## Dependence of the mean nearest-neighbour distance of ZrC (rock salt) on share of Zr replaced by Hf

At which share of Zr replaced by Hf does the mean nearest-neighbour distance of ZrC (rock salt) reach 2.343 Å, within 0.002 Å? SevenNet-0 calculations in SevenNet are used to find out. Runs are available only at 0, 25, 50, 75 and 100 %.

At 75 %, the starting point, the result is 2.334 Å.

The value falls short of the target. With a single point the direction is unknown, so the next run is at 100 %, giving 2.325 Å.

A straight line through the last two runs reaches the target at about 50 %. The nearest available setting, 50 %, gives 2.343 Å.

The value falls inside the tolerance, and the search ends here.

For reference, the runs are listed below in the order performed.

```
share replaced (%),mean nearest-neighbour distance (Å)
75,2.334
100,2.325
50,2.343
```